## Locating the biaxial strain in the (001) plane at which Ni2SiGe (P2_1) reached the desired in-plane stress

The question was at which biaxial strain in the (001) plane the in-plane stress of Ni2SiGe (P2_1) would reach −2.3 GPa, within 0.4 GPa. Calculations with MACE-MPA-0 in MACE 0.3.16 were used to answer it. No settings other than -2.4, -1.2, +1.2 and +2.4 % could be used for the runs.

The first run, at −2.4 %, gave −4.2 GPa.
The current result was too low. As more stretching needs more tensile stress, the setting was moved to +1.2 %, where the value came out at 2.0 GPa.
A straight line through the last two runs reached the target at about −1.3 %. The nearest available setting was −1.2 %, which gave −2.1 GPa.
Since the value was within the tolerance, the search concluded, having required three runs in all.